Finding the biaxial strain in the (100) plane that gives GeSnS4 (I-4) a target band gap

For GeSnS4 (I-4), find the biaxial strain in the (100) plane that gives a band gap of 2.419 eV, to within 0.008 eV. You compute each setting with r2SCAN in the unnamed plane-wave code. For this task, you pick your runs from 0, +1.5, +3 and +4.5 % and from nothing else.

The first run, at 0 %, gives 2.592 eV. The first value is too high, and the setting behind it already lies at the edge of the range. The remaining candidates all lie on one side, and +1.5 % comes next. It yields 2.588 eV. The result approaches the target without reaching it, so +3 % comes next and gives 2.514 eV. A linear estimate from the last two runs points to about +4.9 %. You take the closest setting, +4.5 %, and get 2.424 eV. With this result the search is complete.

The following table gathers the runs described above, in the order in which they ran.

| strain (%) | band gap (eV) |
|---|---|
| 0 | 2.592 |
| 1.5 | 2.588 |
| 3 | 2.514 |
| 4.5 | 2.424 |